Reaching a wanted volume per atom in TaNbO5 (Pm): a scan of the biaxial strain in the (001) plane

Calculations with PBEsol in VASP 6.6.1 are used to find the biaxial strain in the (001) plane at which TaNbO5 (Pm) has a volume per atom of 14.212 Å³, to within 0.020 Å³. The choice is limited to 0, +0.8, +1.6 and +2.4 %, because runs were possible only at these settings.

Starting at 0 % gives a value of 13.770 Å³.

Up to this point the value was too low. It is known that stretching a crystal usually gives it more volume, so the search moved to +1.6 % and obtained 14.068 Å³.

A straight line through the last two runs reaches the target at about +2.37 %. The nearest available setting is +2.4 %, which gives 14.225 Å³.

This meets the target within the tolerance, which ended the search.